Among 9 crystals of space group F222, a phonon-limited resistivity at 300 K of 32.18 μΩ cm, within 0.80 μΩ cm, is sought. Each candidate is calculated in turn with PBEsol in the unnamed code. The Drude plasma energy of each candidate, known from earlier calculations, is listed below.

```
candidate   Drude plasma energy (eV)
TiNbSi4                         4.21
TiTaSi2Ge2                      4.24
ZrTiSi2Ge2                      5.12
HfTiSi4                         5.39
TiVSi4                          3.79
TiTaSi4                         4.30
TiMoSi2Ge2                      3.52
HfTiSi2Ge2                      5.26
TaSiGe                          4.13
```

The choice is guided by earlier results for crystals of space group F222: a higher Drude plasma energy usually comes with a lower phonon-limited resistivity at 300 K. The search starts with HfTiSi4, which gives 11.75 μΩ cm. The value falls short of the target, so the next candidate has a lower Drude plasma energy. TaSiGe, at 4.13 eV, gives 31.74 μΩ cm. This is within the tolerance, and the search stops at this crystal after two runs.